The target is a minimum direct gap of 3.3 eV, with a tolerance of 0.1 eV. There are 10 crystals that contain germanium to choose from. We calculate them one at a time, with PBE in the unnamed plane-wave code. Earlier calculations give the mean nearest-neighbour distance of each candidate. The table below lists these values.

```
candidate  structure  mean nearest-neighbour distance (Å)
Sc2Ge2Te5         Cm                                2.842
Zr2GeSnO8      I-42m                                1.964
SiGe            R-3m                                2.416
Hf3Ge3N8          R3                                1.911
Ge3N4           P31c                                1.852
SiGe            Amm2                                2.414
GeO2          P3_221                                1.767
GeO2            C2/m                                1.818
GeSnO4          Cmmm                                1.951
Si7Ge4Sn          Cm                                2.409
```

We can use earlier results for crystals that contain germanium. In these, a larger mean nearest-neighbour distance usually comes with a smaller minimum direct gap. So the mean nearest-neighbour distance helps us choose. Let us begin with Ge3N4. Its minimum direct gap is 2.0 eV. The value lies below the target. The next candidate should have a smaller mean nearest-neighbour distance. GeO2 (P3_221) has 1.767 Å, and it gives 3.3 eV. That is a match. The crystal meets the target of 3.3 eV, and the search ends after two runs.